## A search for mean nearest-neighbour distance among crystals that contain molybdenum

Which of 11 crystals that contain molybdenum has a mean nearest-neighbour distance of 2.701 Å, within 0.030 Å? The mean nearest-neighbour distance is calculated with PET-OMAD-S in UPET 0.3.1, one candidate at a time.

Here is the mean atomic mass of every candidate, which is known beforehand.

<table>
<tr><th>candidate</th><th>mean atomic mass (u)</th></tr>
<tr><td>HfMoO4F2 (Pmmm)</td><td>47.1</td></tr>
<tr><td>IrMo (WC type)</td><td>144.1</td></tr>
<tr><td>TiRuMo2CN (Imm2)</td><td>61.1</td></tr>
<tr><td>WMoSi4 (P4/mmm)</td><td>65.4</td></tr>
<tr><td>HfTi2MoSi4 (Pmmm)</td><td>60.3</td></tr>
<tr><td>WMoN (R3m)</td><td>97.9</td></tr>
<tr><td>NbMoAs4 (Cm)</td><td>81.4</td></tr>
<tr><td>Ti2VMoSi4 (Pmmm)</td><td>44.4</td></tr>
<tr><td>Ta3MoN4 (P-6m2)</td><td>86.9</td></tr>
<tr><td>NbWMo2Ge8 (Pmmm)</td><td>87.5</td></tr>
<tr><td>NaCuMoN2 (P-4m2)</td><td>42.1</td></tr>
</table>

For crystals that contain molybdenum, earlier data suggest the mean atomic mass and the mean nearest-neighbour distance mostly rise together: a higher mean atomic mass usually means a larger mean nearest-neighbour distance. This steers the search.

For the first candidate, WMoN, the calculated mean nearest-neighbour distance is 2.142 Å. The result is below the target. Moving to a higher mean atomic mass, we try IrMo (144.1 u), which gives 2.728 Å. This crystal fits the target, and the search ends here.